Of 10 crystals that contain hafnium, one was sought with a density of 9.17 g/cm³, within 0.30 g/cm³. The density was calculated candidate by candidate, using PET-OMAD-S in UPET 0.3.1. The table gives the known mean atomic mass of every candidate.

```
candidate    structure  mean atomic mass (u)
HfNb2N3          P-3m1                 67.72
Hf4SiGe3S4       I-42m                 90.68
HfTiN2             R3m                 63.59
ZrHfTi2O8           Pm                 41.12
Hf2BC             R-3m                 94.95
HfMoN             P3m1                 96.15
HfTi2TaSi8          Pm                 56.65
HfTiMo2CN3        P3m1                 59.04
Ba4ZrHf3S12        P-1                 78.04
Hf2Ti2CN3         Pmm2                 63.34
```

For crystals that contain hafnium, earlier results showed mean atomic mass and density rising together: where the mean atomic mass was higher, the density was mostly higher as well. The candidates were chosen accordingly.

The first crystal calculated was HfMoN, with a result of 11.95 g/cm³.

Too high, so a crystal with a lower mean atomic mass was taken next: Ba4ZrHf3S12 (mean atomic mass 78.04 u). It gave 5.40 g/cm³.

The last two results, joined by a straight line, placed the target near a mean atomic mass of 88.46 u. The nearest candidate left, Hf4SiGe3S4 at 90.68 u, was run next and gave 9.00 g/cm³.

The value fell within the tolerance, so the search ended with this crystal.